## A search over pressure for a chosen Drude plasma energy of MnCo2Si (Heusler)

To find the pressure at which MnCo2Si (Heusler) had a Drude plasma energy of 4.70 eV, within 0.01 eV, a series of PBEsol calculations was run in VASP. Runs could be performed only at 0, 2.5, 5 and 7.5 GPa.

At 0 GPa, the first run gave 4.67 eV. Since the first run was at the limit of the range and gave too low a value, every remaining candidate lay on one side of it. The following run used 2.5 GPa and returned 4.70 eV. The search was therefore finished, having reached 4.70 eV within the tolerance.